# Screening crystals of space group C2/m by density

Which of these 12 crystals of space group C2/m has a density of 4.1 g/cm³, within 0.3 g/cm³? We find out by running r2SCAN in VASP 6.6.1 on one candidate at a time.

The mean atomic mass is known for each crystal, and we list it below:

\begin{tabular}{lr}
\hline
candidate & mean atomic mass (u) \\
\hline
Ta2NbC3 & 81.8 \\
Ti4Pb2O9F2 & 46.3 \\
Zr4HfN5 & 61.3 \\
NaMnO2 & 27.5 \\
BaAg2SnS4 & 75.0 \\
MnSbS2Br & 64.1 \\
Zr2TaMoC4 & 63.4 \\
ZrHf3N4 & 85.3 \\
ScInCu2O4 & 43.9 \\
Pb2SO5 & 65.8 \\
TiAl6Mo & 38.2 \\
Hf2W3Si10 & 79.3 \\
\hline
\end{tabular}

If we look at earlier results for crystals of space group C2/m, a higher mean atomic mass mostly comes with a higher density. We choose the next candidate with that in mind.

We start with Ta2NbC3, and its density comes out at 12.1 g/cm³.

Since we're above the target, we try NaMnO2, with its lower mean atomic mass of 27.5 u. It gives 4.2 g/cm³.

NaMnO2 gives 4.2 g/cm³, which meets the target of 4.1 g/cm³ after two runs.